We seek the biaxial strain in the (111) plane at which CdF2 (fluorite) has a minimum direct gap of 3.41 eV, to within 0.01 eV. The minimum direct gap is calculated with PBE+D3 using CP2K. Consider only 0, +0.8, +1.6 and +2.4 %, since runs at any other setting are not possible here.

A first calculation at 0 % gives 3.46 eV. At the outermost setting the value is too high. The remaining candidates all lie on one side, and the next is +1.6 %. This run gives 3.36 eV.

The line through the two most recent results meets the target at roughly +0.80 %. Rounded to an available setting, this is +0.8 %, giving 3.41 eV. Since this agrees with the target 3.41 eV within the tolerance, the search stops here.